Finding the share of O replaced by S that gives RbHf2AlO6 (P4/mmm) the wanted volume per atom

Using SevenNet-l3i5+D3(BJ) in SevenNet, I searched for the share of O replaced by S at which the volume per atom of RbHf2AlO6 (P4/mmm) equals 22.887 Å³, within a tolerance of 0.500 Å³. Runs are possible only at the following settings: 0, 16.7, 66.7, 83.3 and 100 %.

The starting point was 100 %, where the result was 24.876 Å³.
With the extreme setting of the first run giving too high a result, every remaining candidate lay on a single side of it. Of these, 83.3 % was tried next, and the calculation returned 22.587 Å³.
With this result the target is met within the tolerance, after two runs.